# Searching among crystals of three elements for a crystal with a chosen maximum zone-centre phonon frequency without LO shift

The search covers 11 crystals of three elements and looks for a maximum zone-centre phonon frequency without LO shift of 250.5 cm⁻¹, allowing 8.0 cm⁻¹. Candidates are calculated singly with PET-OMat-S, using UPET 0.3.1. As a starting point, the workflow draws on earlier calculations of the bulk modulus, listed here for every candidate.

```
candidate          bulk modulus (GPa)
Li2CdPb (Heusler)               31.80
CoAuSi2 (Pmn2_1)               144.85
Mn2Co2N (Cmmm)                 164.25
HfWSi (Ima2)                   188.09
Ni3Cu3Sn2 (Pmm2)               136.91
NiPd2Sn (P4/mmm)               150.43
Fe4Co3Ni (Im-3m)               167.43
Al6CoRh5 (Cmmm)                185.88
NiRuGe2 (Pmn2_1)               156.30
TiV2W (Heusler)                172.66
Sb4Te5Se (Cm)                   12.95
```

The choice is guided by earlier results for crystals of three elements, where the maximum zone-centre phonon frequency without LO shift is mostly higher when the bulk modulus is higher.

For Ni3Cu3Sn2, the first crystal calculated, the maximum zone-centre phonon frequency without LO shift is 232.6 cm⁻¹. This is too low, so the next candidate should have a higher bulk modulus. The choice is NiPd2Sn, whose bulk modulus is 150.43 GPa, and it gives 207.9 cm⁻¹. Contrary to the rule of thumb, NiPd2Sn lands further from the target, so the bulk modulus cannot be the only factor. The search goes on. With the last result too low, TiV2W is chosen next for its higher bulk modulus of 172.66 GPa. Its calculation gives 254.9 cm⁻¹. This crystal satisfies the target within the tolerance, which ends the search after three runs.